Calculations with PBE0 in VASP, carried out for one candidate at a time, are used to find which of 15 crystals that contain gallium has a band gap of 1.718 eV within 0.100 eV. The crystal structures were relaxed beforehand with PBE. The following table gives the known mean atomic mass of every candidate.

| candidate | structure | mean atomic mass (u) |
|---|---|---|
| AlGa2N3 | P-3m1 | 34.74 |
| Ga2SbAs | P-4m2 | 84.03 |
| Sc2GaN3 | I4/mmm | 33.61 |
| Ga6SbAsP4 | Cm | 61.58 |
| GaN | rock salt | 41.87 |
| GaAlN2 | P3m1 | 31.18 |
| ScGaIn2O6 | R3 | 44.03 |
| VGaO4 | I-4m2 | 30.78 |
| Al3GaO6 | R3 | 24.67 |
| Ga3InAs4 | P-43m | 77.96 |
| AlGa2Sb3 | Cm | 88.62 |
| GaIn5N6 | P3m1 | 60.66 |
| Nb3Al2GaN8 | Pm | 36.75 |
| Ga4SbAs3 | P-43m | 78.18 |
| GaAs | wurtzite | 72.32 |

The choice of candidates rests on a trend seen in earlier results for crystals that contain gallium, where a higher mean atomic mass mostly comes with a smaller band gap.

The initial calculation, for Al3GaO6, yields 7.125 eV. Since the result is too high, AlGa2Sb3 is chosen next for its higher mean atomic mass (88.62 u). Its calculation yields 1.416 eV. Following a straight line through the two most recent results leads to a mean atomic mass near 85.24 u. The next candidate is therefore Ga2SbAs, at 84.03 u, giving 1.005 eV. For Ga2SbAs, the value departs from the target rather than approaching it. The mean atomic mass thus accounts for only part of the variation, and further candidates are needed. A result below the target calls for a crystal with a lower mean atomic mass. The next candidate, Ga3InAs4 (77.96 u), gives 1.210 eV. By a linear estimate, the target corresponds to a mean atomic mass of about 62.92 u. Ga6SbAsP4, whose mean atomic mass of 61.58 u is nearest among the remaining candidates, yields 1.636 eV. The result matches the target of 1.718 eV within the tolerance, so this is the crystal that was looked for.